We search 12 crystals that contain selenium for a maximum zone-centre phonon frequency without LO shift of 166.17 cm⁻¹. The tolerance is 8.00 cm⁻¹. Candidates are calculated one after the other with PBE+D3(BJ) in GPAW 26.7.0. Below, each candidate appears with its known mean atomic mass.

```
candidate  structure  mean atomic mass (u)
P2Se3         P2_1/c                  59.8
GaInSe2        P-3m1                  85.6
In2SeS         P-3m1                  85.2
HgSe        wurtzite                 139.8
TaInSe2S2         Pm                  86.3
MoSeS          P-3m1                  69.0
BiSbTe2Se     P2_1/m                 133.0
SbSe3         P4/mmm                  89.7
CdSe        wurtzite                  95.7
Bi2Te2Se         R3m                 150.4
HfSe2      CdI2 type                 112.1
Zn2SeS         P-4m2                  60.4
```

In earlier results for crystals that contain selenium, a lower maximum zone-centre phonon frequency without LO shift mostly comes with a higher mean atomic mass. Candidates are chosen with this in mind. The first candidate is P2Se3. Its maximum zone-centre phonon frequency without LO shift comes out at 362.68 cm⁻¹. This is too high, so a crystal with a higher mean atomic mass is next: HfSe2, with 112.1 u. It gives 220.24 cm⁻¹. The last two results suggest, by a linear estimate, a mean atomic mass of about 132.0 u. BiSbTe2Se is closest among those left, at 133.0 u. It yields 169.77 cm⁻¹. The target is met by BiSbTe2Se, at 169.77 cm⁻¹. In total, we made three runs.